We ask at which share of Ge replaced by Sn the mean nearest-neighbour distance of Ge (diamond) reaches 2.4639 Å, within 0.0200 Å, and answer this with PBEsol calculations in VASP. It should be kept in mind that the calculations were restricted to 0, 37.5, 50, 87.5 and 100 %.

A first calculation at 87.5 % gives a value of 2.7391 Å. Being above the target, this result calls for a second run to fix the direction. At 37.5 %, the value is 2.5536 Å.

A straight line through the last two runs reaches the target at about 13 %. The nearest available setting is 0 %, which gives 2.4559 Å. With the result now inside the tolerance, the search ends. It required three runs in all.

All runs mentioned in this section appear in the table below, listed chronologically.

```
share replaced (%),mean nearest-neighbour distance (Å)
87.5,2.7391
37.5,2.5536
0,2.4559
```